Crystals of space group Fm-3m that contain molybdenum: finding a match for a target mean nearest-neighbour distance

Out of 9 crystals of space group Fm-3m that contain molybdenum, which one has a mean nearest-neighbour distance of 2.831 Å, within 0.020 Å? We calculate mean nearest-neighbour distance one candidate at a time with PBE in VASP.

For guidance, this is the known mean atomic mass of each candidate:

```
candidate  mean atomic mass (u)
Ba2TiMoO6                 51.45
CrMoS6                    42.54
KTl2MoF6                  65.78
Sr2MgMoO6                 39.15
Nb3Mo                     93.67
CrMoSe6                   77.72
NbMo3                     95.19
AlMo3                     78.71
Cs2TlMoF6                 68.01
```

For crystals of space group Fm-3m that contain molybdenum, a higher mean atomic mass has mostly gone with a larger mean nearest-neighbour distance in earlier results, so that's a useful guide here.

The first candidate is AlMo3, which gives 2.721 Å. Too low. Next is Nb3Mo, whose mean atomic mass is higher at 93.67 u, and it gives 2.826 Å. Nb3Mo comes out at 2.826 Å, within range of 2.831 Å. We're done after two runs.